**Picking a crystal by its elastic constant C11 from crystals of two elements**

One of 13 crystals of two elements is wanted whose elastic constant C11 is 107 GPa within 6 GPa. The elastic constant C11 comes from revPBE runs in GPAW, one crystal per run.

For every candidate, the volume per atom is already available from previous calculations and is listed below.

| candidate | volume per atom (Å³) |
|---|---|
| MgO (wurtzite) | 12.5 |
| ZnO (rock salt) | 10.4 |
| ScBi (rock salt) | 28.0 |
| PbTe (rock salt) | 36.2 |
| AlSb (wurtzite) | 30.6 |
| Mg2Pt (antifluorite) | 21.1 |
| GaAs (zinc blende) | 24.5 |
| AlN (zinc blende) | 10.9 |
| TiCo (CsCl type) | 13.6 |
| InAs (zinc blende) | 30.2 |
| PbSe (rock salt) | 30.7 |
| ScSb (rock salt) | 26.0 |
| PbS (rock salt) | 27.7 |

The volume per atom serves as a guide here, since earlier results for crystals of two elements show that a larger volume per atom mostly comes with a lower elastic constant C11. PbTe comes first and gives 95 GPa. Below the target. Next is PbSe, whose volume per atom is smaller at 30.7 Å³, with a result of 105 GPa. After two runs, PbSe gives 105 GPa, which meets the target.